# Density of crystals of space group P3m1: search for a target value

Which of 14 crystals of space group P3m1 has a density of 4.3 g/cm³, within 0.2 g/cm³? Candidates were calculated one at a time with PET-OMat-S in UPET 0.3.1.

The table below lists the known mean atomic mass of each candidate.

```json
[
  {"candidate": "CoPt2Mo3Si3", "mean atomic mass (u)": 91.2},
  {"candidate": "Hg3Se2S", "mean atomic mass (u)": 132.0},
  {"candidate": "AlCo2SiGe", "mean atomic mass (u)": 49.1},
  {"candidate": "ZrSi4C5", "mean atomic mass (u)": 26.4},
  {"candidate": "CdCuO2", "mean atomic mass (u)": 52.0},
  {"candidate": "FeCoNi9Pt", "mean atomic mass (u)": 69.8},
  {"candidate": "Si2PbC3", "mean atomic mass (u)": 49.9},
  {"candidate": "Au2BrCl", "mean atomic mass (u)": 127.3},
  {"candidate": "ScInPN", "mean atomic mass (u)": 51.2},
  {"candidate": "Cd4TeSeS2", "mean atomic mass (u)": 90.0},
  {"candidate": "Mn2Co5Pt3", "mean atomic mass (u)": 99.0},
  {"candidate": "MnFeCo4Ni2", "mean atomic mass (u)": 58.0},
  {"candidate": "Al3InB2N6", "mean atomic mass (u)": 25.1},
  {"candidate": "NiTeSe", "mean atomic mass (u)": 88.4}
]
```

Earlier results for crystals of space group P3m1 showed that those with a higher mean atomic mass mostly had a higher density. This guided the choice of candidates. First, AlCo2SiGe was calculated: 6.2 g/cm³. The value was above the target. A lower mean atomic mass was needed, and Al3InB2N6, at 25.1 u, gave 4.2 g/cm³. The crystal sought had been found, after two runs.